Which pressure gives MgCu3O4 (P-43m) a lattice parameter a of 4.4568 Å, within 0.0070 Å? Runs with CHGNet 0.3.0 in the chgnet package settle it. The search is limited to 0, 4, 8, 12 and 16 GPa, as runs at other settings are not possible.

First run: 0 GPa, result 4.5597 Å. The current value is too high. It is known that pressure usually shortens the lattice parameters. This points to 4 GPa, and the run there gives 4.5042 Å. A straight line through the last two runs reaches the target at about 7.4 GPa. The nearest available setting is 8 GPa, which gives 4.4710 Å. Right direction, too short a step. The next run goes on to 16 GPa and gives 4.4052 Å. The results at 8 GPa and 16 GPa bracket the target. At 12 GPa, between the two, the result is 4.4380 Å. Neither neighbour is within the tolerance: 8 GPa and 12 GPa bracket 4.4568 Å but both miss. Closest: 8 GPa, at 4.4710 Å. A straight line between the two gives roughly 9.7 GPa.